Using Quantum ESPRESSO and PBEsol, a series of runs was performed on PtS (P4_2/mmc) to locate the pressure at which its density equals 11.117 g/cm³ within 0.040 g/cm³. Only the following settings can be computed: 0, 3, 6 and 12 GPa.

The search begins at 0 GPa, where the result is 10.313 g/cm³. So far the value is too low. It is known that pressure raises the density. The search therefore continues with 3 GPa, and the result is 10.529 g/cm³. A straight line through the last two runs reaches the target at about 11.2 GPa. The nearest available setting, 12 GPa, gives 11.117 g/cm³. As this lies within the tolerance around the target value, 11.117 g/cm³, the search stops here after three runs.

The table below lists each run described above, in the sequence in which it was performed.

| pressure (GPa) | density (g/cm³) |
|---|---|
| 0 | 10.313 |
| 3 | 10.529 |
| 12 | 11.117 |